For CeNi4Si (Cmmm), the biaxial strain in the (001) plane is sought at which the density comes to 8.214 g/cm³, with a tolerance of 0.010 g/cm³. Each run uses SevenNet-l3i5 as implemented in SevenNet. The available runs are restricted to the settings -1.5, -0.75, 0, +0.75 and +1.5 %.

The first run, at 0 %, gives 8.081 g/cm³. It is known that stretching a crystal usually lowers its density. With the present value too low, the appropriate next setting is -0.75 %, and it gives 8.147 g/cm³. Drawing a straight line through the two most recent results gives about -1.51 % for the target. The run at -1.5 %, the nearest available setting, gives 8.215 g/cm³. This meets the target within the tolerance, and the search is concluded.